The minimum direct gap of 11 crystals of space group Pm is calculated one by one with PBEsol in CP2K until one comes within 0.080 eV of 1.812 eV.

Earlier calculations provide the volume per atom for every candidate, as listed in the table.

```
candidate    volume per atom (Å³)
BaSr7Zn4S12                 23.67
Hg2Pb6Se5S3                 27.88
ZnCd4HgTe6                  33.81
SiC2N4                       7.51
Si2Sn                       25.10
Zr2SiN4                     14.61
ScGa2BP4                    19.10
Cd2Pb6Se5S3                 26.66
Zn2Pb6Se5S3                 27.34
TaNbO5                      13.75
BaCa7Zn4S12                 21.53
```

Since earlier results for crystals of space group Pm show that those with a larger volume per atom mostly have a smaller minimum direct gap, the volume per atom of each candidate offered a guide to where its minimum direct gap would lie. Starting with SiC2N4, the calculation gives 2.255 eV. The result is too high. Turning to a larger volume per atom, the next candidate is Zr2SiN4 (14.61 Å³), which gives 1.810 eV. The search ends here, as this crystal is the one that was looked for.